Which of 13 crystals that contain nickel has a volume per atom of 12.765 Å³, within 0.300 Å³? The volume per atom is calculated with PET-OMat-S in UPET for one candidate at a time. Known mean atomic mass for all candidates:

```
candidate     structure  mean atomic mass (u)
Ni3IrSi2Ge2          Pm                  71.2
NiAu3Sn4           P2/m                 140.6
CdNi2Pb           P-6m2                 109.2
CoNiB2           Pmc2_1                  34.8
Zn3Ni        Cu3Au type                  63.7
Co3Ni2Cu3          Pmm2                  60.6
FeNi3O4           Pm-3m                  37.0
Co3Ni3Ru            R3m                  64.8
Mn2CoNiSi2        P-3m1                  47.3
FeNi4              C2/m                  58.1
ZnNi3O4           Pm-3n                  38.2
TiAl3Ni2          P-3m1                  41.0
Fe6CoNi          P4/mmm                  56.6
```

The choice relies on earlier results for crystals that contain nickel: where the mean atomic mass is higher, the volume per atom is mostly larger.

CoNiB2 is calculated first: 7.882 Å³.

That is too low. Next comes a crystal with a higher mean atomic mass: Ni3IrSi2Ge2, at 71.2 u. It gives 13.573 Å³.

A straight line through the last two results puts the target at a mean atomic mass of about 66.0 u. Nearest among those left: Co3Ni3Ru (64.8 u), giving 11.398 Å³.

Outcome: no match. Expected mean atomic mass: 64.8 u to 71.2 u, based on results to date and the rule guiding the search. Untried candidates in this interval: none. Closest: Ni3IrSi2Ge2, at 13.573 Å³. Total: three runs.